To identify which of 13 crystals that contain silver has a shear modulus of 26.84 GPa within 0.90 GPa, we calculate the candidates one at a time with PBE in GPAW. The following table gives the formation energy of each candidate as obtained in earlier calculations.

| candidate | structure | formation energy (eV/atom) |
|---|---|---|
| Li2Ag | P6/mmm | -0.18 |
| Ag3I2Br | P-3m1 | -0.31 |
| Ag2Hg | P6/mmm | 0.09 |
| Co3Ag | Cu3Au type | 0.35 |
| Cs2InAgBr6 | Fm-3m | -1.25 |
| TiTl2AgF6 | Fm-3m | -2.24 |
| SrAgHSe | P4/nmm | -0.78 |
| NaAgBrCl | R3m | -1.08 |
| AgAu | WC type | -0.04 |
| NaLi4Ag3S4 | P-43m | -0.79 |
| YInAg | I4mm | -0.31 |
| Li2AgSb | Cmcm | -0.42 |
| LiCuAgTeS3I | P1 | -0.35 |

We rely on earlier results for crystals that contain silver, in which a higher formation energy mostly accompanies a higher shear modulus, to select among the candidates.

The search begins with Li2Ag, which yields 13.50 GPa.

To bring the value up, we select Co3Ag, whose formation energy of 0.35 eV/atom is higher, and obtain 78.39 GPa.

The last two results place the target at a formation energy of about -0.07 eV/atom on a straight line. Nearest among the remaining crystals is AgAu (-0.04 eV/atom), which gave 26.43 GPa.

This crystal therefore matches the target of 26.84 GPa, and the search stops after three runs.